Finding the share of As replaced by Sb that gives Ga2In2As3P (Pmm2) the wanted lattice parameter b

We seek the share of As replaced by Sb at which Ga2In2As3P (Pmm2) attains a lattice parameter b of 4.4033 Å to within 0.0100 Å, determining it through PBE calculations in SIESTA. In practice this question can only be addressed at 0, 16.7, 50, 83.3 and 100 %, since these are the only settings at which runs are possible.

At 16.7 %, the initial calculation yields 4.2313 Å. Being too low, the value calls for a second run to find the direction, and at 50 % this yields 4.3210 Å. A linear estimate based on the two latest runs gives roughly 81 %, and the calculation at the closest available setting, 83.3 %, returns 4.4062 Å. Since this meets the target of 4.4033 Å within the tolerance, the search ended here, having required three runs in all.